Problem: at which biaxial strain in the (001) plane does the density of GeO2 (rutile) reach 6.01 g/cm³, within 0.01 g/cm³? I answer this with PBE calculations in GPAW. For the calculations, I am limited to -1, -0.5, 0, +0.5 and +1 %.

The first run, at 0 %, gives 5.93 g/cm³. With the value too low, I use the fact that stretching a crystal usually lowers its density and pick -1 % next. This gives 6.01 g/cm³. Answer: -1 %. The value there, 6.01 g/cm³, meets the target after two runs.